The question in this part is which of 12 crystals of space group P-4m2 that contain nitrogen has a lattice parameter a of 2.85 Å, within 0.05 Å, where the lattice parameter a is calculated for one candidate at a time with LDA in SIESTA. Each candidate is listed below together with its mean atomic mass, which was known in advance.

| candidate | mean atomic mass (u) |
|---|---|
| In4Sb3N | 104.8 |
| LiCuPbN2 | 61.1 |
| AlIn5N6 | 57.1 |
| B2AsN | 27.6 |
| AlBN2 | 16.5 |
| Al4Sb3N | 60.9 |
| KTiCuN2 | 35.7 |
| ScGaN2 | 35.7 |
| Pt2NCl | 109.9 |
| B2PN | 16.7 |
| LiAgSnN2 | 52.3 |
| Pd2NCl | 65.6 |

Since earlier results for crystals of space group P-4m2 that contain nitrogen show that a higher mean atomic mass generally comes with a larger lattice parameter a, this was used as a guide in the search. The first calculation was done for Pt2NCl, and the result is 2.98 Å. Because the last result is too high, In4Sb3N was taken next, as its mean atomic mass of 104.8 u is lower, and the calculation gives 4.31 Å. Contrary to the rule of thumb, the result for In4Sb3N went away from the target, showing that the mean atomic mass is not all that counts, and so the search carries on. Because the last result is too high, B2PN was taken next, as its mean atomic mass of 16.7 u is lower, and the calculation gives 2.87 Å. This meets the target of 2.85 Å within the tolerance, so the search ends with this crystal after three runs.